Task: find the biaxial strain in the (0001) plane at which LiTaO3 (R3c) has a density of 7.15 g/cm³ (tolerance 0.02 g/cm³). Calculations are run with SevenNet-l3i5+D3(BJ) in SevenNet. No settings other than -1.2, 0, +1.2 and +2.4 % can be run.

Starting at 0 %, a value of 7.37 g/cm³ is found. Because stretching a crystal usually lowers its density, and the value obtained so far is too high, the search was moved to +2.4 %. This run gave 7.15 g/cm³. This is within the tolerance, and the search ends.